Picking a crystal by its mean nearest-neighbour distance from crystals that contain strontium

Which of 13 crystals that contain strontium has a mean nearest-neighbour distance of 2.71 Å, within 0.03 Å? I calculate the mean nearest-neighbour distance with PBEsol in VASP 6.6.1, one candidate at a time.

The following table gives the known mean atomic mass of every candidate.

```
candidate      structure  mean atomic mass (u)
SrTiAl2O6         P4/mmm                    29
Sr3Co2O6            R-3c                    43
Sr3Zr2RuO9         P-3m1                    46
Ba2SrTi3O9        P4/mmm                    43
SrIn2H2            P-3m1                    64
BaSrPb2O6          Fm-3m                    74
SrLaCuO4            I4mm                    51
SrCaScTcO6         F-43m                    37
Sr2CoTeO6           I4/m                    46
SrZrPt2Bi2           R3m                   164
Ba2SrCaZr4O12     I4/mmm                    48
SrMgO2            P4/mmm                    36
KSrCO3F            P-6m2                    29
```

Earlier results for crystals that contain strontium show that those with a higher mean atomic mass mostly have a larger mean nearest-neighbour distance. I use this to choose the next candidate.

1. I begin the search with Sr2CoTeO6 and obtain 2.09 Å.
2. This is too low, so I take a crystal with a higher mean atomic mass next: BaSrPb2O6, whose mean atomic mass is 74 u. It gives 2.31 Å.
3. Too low. The next candidate should have a higher mean atomic mass, so I pick SrZrPt2Bi2 (164 u), which gives 2.78 Å.

After three runs, I have not found the crystal I am looking for. The results so far and the rule that guided the search put its mean atomic mass between 74 u and 164 u, but none of the candidates I have not yet tried falls in that range. The closest result was for SrZrPt2Bi2, at 2.78 Å.